### Screening crystals of space group P-6m2 that contain antimony for a target density of states near the Fermi level

We look for a crystal with a density of states near the Fermi level of 0.39 states/eV per atom, within 0.01 states/eV per atom, among 8 crystals of space group P-6m2 that contain antimony. Each candidate is calculated separately with vdW-DF-cx, using SIESTA 5.4.2.

Previous calculations supply the volume per atom of all candidates, as shown in the table below.

```
candidate  volume per atom (Å³)
InAu2Sb                    22.9
InNi2Sb                    17.0
Cu2SnSb                    19.3
Sc2AlSb3                   25.1
BSbN2                      12.3
InCo2Sb                    17.0
Cu2AgSb                    17.9
InCu2Sb                    18.8
```

The search is guided by a trend seen in earlier results for crystals of space group P-6m2 that contain antimony, where a larger volume per atom mostly comes with a lower density of states near the Fermi level. We begin with Cu2AgSb, for which the calculation gives 0.45 states/eV per atom. As the result exceeds the target, we turn to a crystal with a larger volume per atom, namely Cu2SnSb (19.3 Å³), which yields 0.39 states/eV per atom. Its result matches the target of 0.39 states/eV per atom within the tolerance, so the search stops after two runs with this crystal.